### Density of YNiBi (half-Heusler) as a function of biaxial strain in the (001) plane

We look for the biaxial strain in the (001) plane that brings the density of YNiBi (half-Heusler) to 8.27 g/cm³. A deviation of 0.04 g/cm³ is allowed. The method is PBE, in GPAW 26.7.0. We can run the calculation at -3, -1.5, 0, +1.5 and +3 % only.

We begin at 0 % and get 8.69 g/cm³.

The value so far is too high. We know that stretching a crystal usually lowers its density. So the next setting is +3 %. It gives 8.30 g/cm³.

That is close enough. The search took two runs.